The task: among 8 crystals of 5 elements, find a crystal with a band gap of 6.268 eV, within 0.100 eV. GPAW 26.7.0 with RPBE+D3 calculates one candidate after another. We use crystal structures that PBE relaxed beforehand. The table below lists the mean atomic mass of each candidate, which is already known:

| candidate | structure | mean atomic mass (u) |
|---|---|---|
| CsKBa4As2Br4 | Imm2 | 99 |
| RbBe2BO3F2 | R32 | 22 |
| Al3GaInAs3P2 | Cm | 55 |
| MgZnSiGeN4 | P1 | 31 |
| AlGa2In2Sb3As2 | Cm | 91 |
| Al2GaIn3Cu6O12 | P-31m | 43 |
| ZnCd2HgTe2Se2 | Pc | 113 |
| RbHg2BO3F2 | R32 | 65 |

To choose among the candidates, the search uses what earlier results show for crystals of 5 elements, namely that a higher mean atomic mass mostly comes with a smaller band gap.

We begin with RbHg2BO3F2 and obtain 1.007 eV. Since the value is too low, we choose RbBe2BO3F2, with a lower mean atomic mass of 22 u. The calculation gives 6.213 eV. The crystal thus fulfils the condition, and the search ends after two runs.